We search for the strain along [001] under uniaxial stress that brings the minimum direct gap of AlGaB2N4 (Amm2) to 3.12 eV within 0.01 eV, using LDA in GPAW. The structures are relaxed with PBEsol first and then used as they are. The available runs cover -2, -1, 0, +1 and +2 % and no settings in between.

At +1 %, the first run yields 3.21 eV. With the value too high and only one run done, we test -1 % to find the direction. It returns 3.12 eV. This is close enough to 3.12 eV to meet the tolerance, so no further runs follow.